## Screening of crystals that contain zinc by transverse speed of sound

The question is which of 15 crystals that contain zinc has a transverse speed of sound of 1.8 km/s, within 0.1 km/s. Candidates were calculated one after another with PBEsol using VASP 6.6.1.

Values of the volume per atom, obtained in earlier calculations, are available for all candidates and are listed below.

| candidate | volume per atom (Å³) |
|---|---|
| Zn3CdF8 (C2/m) | 12.483 |
| CdZnS2 (P-4m2) | 21.869 |
| Zn3CdO4 (R-3m) | 10.530 |
| Cu2ZnSnSe4 (I-42m) | 22.724 |
| Zn3CdHgS5 (R3m) | 21.474 |
| ZnAg (WC type) | 15.391 |
| ZnTlF3 (cubic perovskite) | 13.957 |
| Li2MgZnAs2 (P-4m2) | 18.203 |
| Mg4ZnCdO6 (P2/m) | 10.064 |
| MgZnHg3Te5 (Imm2) | 32.947 |
| Mg2ZnCdS4 (C2/m) | 17.646 |
| ZnCd3Se4 (Pm) | 26.681 |
| Zn6TeSe3S2 (P3m1) | 22.210 |
| ZnO (wurtzite) | 11.858 |
| Zn3CdSiSnO8 (R3m) | 11.246 |

The selection was guided by earlier results for crystals that contain zinc, in which a larger volume per atom is mostly accompanied by a lower transverse speed of sound.

First, Mg4ZnCdO6 was calculated, yielding a transverse speed of sound of 4.1 km/s.

This result is too high, so a candidate with a larger volume per atom was taken next: MgZnHg3Te5, with a volume per atom of 32.947 Å³. It gave 1.5 km/s.

A crystal with a smaller volume per atom was needed after this low value, and ZnCd3Se4, at 26.681 Å³, was calculated, giving 1.8 km/s.

Since the result corresponds to the target of 1.8 km/s, this crystal was taken as the one sought.